**Screening crystals that contain zinc for a target shear modulus**

To find which of 12 crystals that contain zinc came to a shear modulus of 17 GPa, within 1 GPa, candidates were calculated singly in SIESTA with PBE+D3. The volume per atom of each candidate, known from earlier calculations, was as follows.

| candidate | structure | volume per atom (Å³) |
|---|---|---|
| ZnGeAs2 | I-42d | 23.102 |
| ZnCdSeS | P3m1 | 23.590 |
| ZnSnAs2 | I-42d | 25.716 |
| Zn3CdSe4 | P3m1 | 24.605 |
| MgZnPF | P-6m2 | 17.547 |
| Ba2ZnHgO4 | P4/mmm | 18.897 |
| ZnTe | zinc blende | 29.281 |
| ZnCu2GeTe4 | I-42m | 27.409 |
| ZnO | wurtzite | 12.270 |
| ZnCu2GeSe4 | I-42m | 22.129 |
| Zn4TeSe3 | P-43m | 24.043 |
| K4ZnAsP | R3m | 35.070 |

The search was guided by a trend seen earlier for crystals that contain zinc: where the volume per atom was larger, the shear modulus was mostly lower.

First, Zn3CdSe4 was taken, giving a shear modulus of 20 GPa. The value lay above the target, so ZnCu2GeTe4, with a larger volume per atom (27.409 Å³), followed. It gave 22 GPa. Against expectation, ZnCu2GeTe4 moved the result away from the target, showing that the volume per atom did not settle the matter. To bring the value down, ZnTe was calculated next, its volume per atom being 29.281 Å³ and thus larger. The result was 17 GPa. The search ended here, since this was the crystal that had been sought.